Using mBJ in VASP, we search for the biaxial strain in the (001) plane at which the band gap of MgSiGeSnN4 (Cm) equals 1.99 eV within 0.01 eV. Before these calculations, all structures were relaxed with r2SCAN. The available runs cover -1, 0, +1 and +2 %, and no other settings.

At -1 %, the first calculation gives 1.82 eV. Our first run sat at the end of the range of settings, and its value came out too low. Only settings on one side remain, so we try +1 % next, which gives 1.99 eV. This is within the tolerance, so the search ends here.